### Determination of the biaxial strain in the (001) plane that gives Cu4Pt (Immm) a specified density

The aim is to determine at which biaxial strain in the (001) plane the density of Cu4Pt (Immm) reaches 11.44 g/cm³, within 0.02 g/cm³. This is addressed with calculations at the MACE-MPA-0 level in MACE. Calculations are available only at 0, +0.8, +1.6 and +2.4 %.

Starting at 0 %, the calculation gives 11.64 g/cm³. So far the result is too high. It is known that stretching a crystal usually lowers its density. The search therefore moves to +0.8 %, and the result there is 11.54 g/cm³.

A straight line through the two most recent results suggests the target near +1.60 %. The closest available setting is at +1.6 %, and there the value is 11.43 g/cm³. This lies within the tolerance, and no further runs are required.